For AuBr (P4_2/ncm), the number of layers is sought at which the minimum direct gap equals 2.864 eV within a tolerance of 0.020 eV. The calculations use HSE06@PBE in GPAW. The crystal structures had previously been relaxed with PBE+D3(BJ). At settings other than 1, 2, 3 and 5 layers, no runs could be done.

The first run, at 3 layers, gives 2.483 eV. This value is too low. Since a single run does not indicate in which direction to proceed, a second run is made at 5 layers. It gives 2.426 eV.

The last step went in the wrong direction. The next run is therefore at 2 layers, on the other side, and gives 2.585 eV. The change was in the right direction but insufficient, so the setting is moved further to 1 layer. This gives 2.877 eV. The deviation from the target is now within the tolerance, and the search is concluded.